This search looked for the pressure that gave HfNiSi2 (Pmm2) a mean nearest-neighbour distance of 2.415 Å, within 0.003 Å. The mean nearest-neighbour distance was calculated with PET-MAD-S 1.6, using UPET. For this question, the available settings were 0, 5, 10 and 20 GPa, and each run used one of these values.

The search began at 0 GPa, with a result of 2.430 Å. At this point the value was too high. From physics, pressure usually brings the atoms closer together. Following this, 5 GPa was run next and gave 2.413 Å. This met the target of 2.415 Å within the tolerance, so the search was complete.